The question was at which strain along [001] under uniaxial stress the transverse strain of Na2MoO4 (spinel) would reach 0.130 %, within 0.020 %, and we answered it with PBEsol calculations in the unnamed code. Only the settings -1, -0.5, +0.5 and +1 % are admissible for the calculations.

We opened with a run at −1 %. It returned 0.244 %.
Since a crystal that is stretched in one direction usually shrinks across it, and our value was too high, we went to +0.5 % next. It came out at −0.116 %.
We drew a straight line through the last two points, which hit the target near −0.53 %. We ran at −0.5 %, the closest setting we had, and got 0.120 %.
That was within the tolerance, so we stopped there.